At which biaxial strain in the (001) plane does the density of BaSnO3 (cubic perovskite) reach 6.82 g/cm³, within 0.01 g/cm³? We answer this with PBE calculations in VASP. Only a fixed set of settings can be used. These are -0.5, 0, +0.5 and +1 %.

At 0 %, the first run gives 6.92 g/cm³. The last run gives a value that is too high. The next setting follows from the fact that stretching a crystal usually lowers its density. It is +0.5 %, and it gives 6.87 g/cm³. A linear estimate puts the target at about +1.00 %. We choose the nearest setting, +1 %. The run gives 6.82 g/cm³. The value matches 6.82 g/cm³ within the tolerance, and no further run is needed.